The aim is to find which of 10 crystals that contain platinum has a Young's modulus of 70.8 GPa, to within 4.0 GPa. The Young's modulus is calculated with SevenNet-0 in SevenNet 0.13.0, one candidate at a time.

Previous calculations give the volume per atom for each of the candidates. These values are set out in the table that follows.

```
candidate,volume per atom (Å³)
GdPtBi (P4_2/mmc),26.701
Ni2PtRh2Ru (C2/m),13.319
CoPtIr2Si4 (Pm),13.852
TaMnAlPt (F-43m),14.718
MgPt4Sn (F-43m),17.969
MnFeNi5Pt (Pmmm),11.848
CoPt3Si4 (P2_1/m),14.547
Ti2NiPtGe2 (P-4m2),16.606
NiPd2PtGe4 (Pm),15.861
CoNi4Pt3Si8 (Cm),13.379
```

Earlier results for crystals that contain platinum show that those with a larger volume per atom mostly have a lower Young's modulus. This trend, which holds for crystals that contain platinum, guides the choice of candidates.

The first candidate is CoPtIr2Si4, with a Young's modulus of 130.6 GPa. The result is above the target, which points to a crystal with a larger volume per atom. MgPt4Sn, whose volume per atom is 17.969 Å³, gives 52.6 GPa. The last two results, taken on a straight line, point to a volume per atom of about 17.008 Å³. Of those still untried, Ti2NiPtGe2 (16.606 Å³) lies closest, and it gives 70.1 GPa. Being within the tolerance, this crystal satisfies the search, and no further candidates are examined.